The maximum zone-centre phonon frequency without LO shift of BaTiO3 (cubic perovskite) is to reach 470.23 cm⁻¹, within 1.00 cm⁻¹, by a suitable choice of strain along [110] under uniaxial stress. Calculations with SevenNet-l3i5 in SevenNet find it. We may compute the crystal at -2.4, -1.6, -0.8 and 0 % and at no other setting.

A first run at 0 % yields 454.90 cm⁻¹. An end setting was used first and its value is too low. Only one side is left to search, and -0.8 % comes next, with 462.20 cm⁻¹. By a straight line through the last two runs, the target lies at about -1.68 %. Running -1.6 %, the closest available, yields 470.09 cm⁻¹. The result meets the target 470.23 cm⁻¹ within the tolerance, so no further run is needed.